This search looks for the strain along [110] under uniaxial stress that brings the volume per atom of AlCuSe2 (I-42d) to 21.031 Å³ within 0.009 Å³. All runs use LDA in CP2K. The available settings were limited to 0, +0.75, +1.5 and +2.25 %.

The search begins at 0 %, with a result of 20.864 Å³. So far the result is too low, and because stretching a crystal usually gives it more volume, the search moves to +0.75 %. There the calculation gives 20.924 Å³.

A straight line through the last two runs reaches the target at about +2.09 %. The nearest available setting is +2.25 %, which gives 21.037 Å³. With this value inside the tolerance, the search stops after three runs.